The minimum direct gap of AuBr (P4_2/ncm) should come to 1.458 eV, within 0.010 eV. I searched for the biaxial strain in the (001) plane that does this, using PBE+D3(BJ) in VASP. The calculations can only be done at -2.4, -1.2, 0, +1.2 and +2.4 %, so those are the values to pick from.

I started at +2.4 %. That gave 1.632 eV.

My first run was at an end of the range. The value came out too high. That leaves settings on one side only, so I moved to +1.2 %. It gives 1.578 eV.

From the last two runs, a linear estimate gives roughly −1.5 %. So I ran −1.2 %, the nearest setting. That gave 1.462 eV.

This lies within the tolerance of the target. The search took three runs.